Tuning the surface energy of NaNbSe2 (P6_3/mmc) by thickness of a film with (11-20) faces

Calculations with PBEsol, done in GPAW, are used to find the thickness of a film with (11-20) faces at which the surface energy of NaNbSe2 (P6_3/mmc) comes to 1.09 J/m², within a tolerance of 0.01 J/m². For reference, the available settings are 3.5, 5.3, 7 and 8.8 Å, and no others.

The search starts at 3.5 Å, with a result of 0.91 J/m².

Since the first run already used the outermost setting and fell short, only one side of the range is left to try. With 7 Å, the value comes out at 1.09 J/m². With this, the target of 1.09 J/m² is reached within the tolerance, and no further runs are needed.